Using PET-OMat-S+D3(BJ) in UPET 0.3.1, we search for the pressure at which the lattice parameter c of Zr2Al2O7 (C2/m) equals 5.1258 Å to within 0.0100 Å. We should keep in mind that runs are possible only at 0, 4, 8 and 12 GPa.

The first run, at 0 GPa, gives 5.2626 Å. So far the result is too high. Physics tells us that pressure usually shortens the lattice parameters, and following that hint we move to 8 GPa, where the value comes out at 5.0465 Å. The straight line through the two most recent runs crosses the target at about 5.1 GPa. Taking the closest available setting, 4 GPa, we find 5.1216 Å. The result therefore lies close enough to the target of 5.1258 Å, and we stop after three runs.